At which share of Si replaced by Hf does the band gap of TiSi3O8 (Immm) reach 2.44 eV, within 0.08 eV? r2SCAN+rVV10 calculations in VASP answer this. All crystal structures are those relaxed with PBEsol before the present runs. Calculations are available only at 0, 33.3, 66.7 and 100 %.

The first run, at 0 %, gives 2.24 eV.

A value below the target at the end of the range leaves only one direction open. The run with 66.7 % comes next and gives 2.71 eV.

By linear estimate from the last two runs, the target lies near 28 %. The run at 33.3 %, the closest setting available, gives 2.29 eV.

The search ends without a setting that satisfies the tolerance. The results for the neighbours 33.3 % and 66.7 % lie on either side of 2.44 eV. The better of the two is 33.3 %, at 2.29 eV. Linear interpolation between them suggests a setting of about 45 %.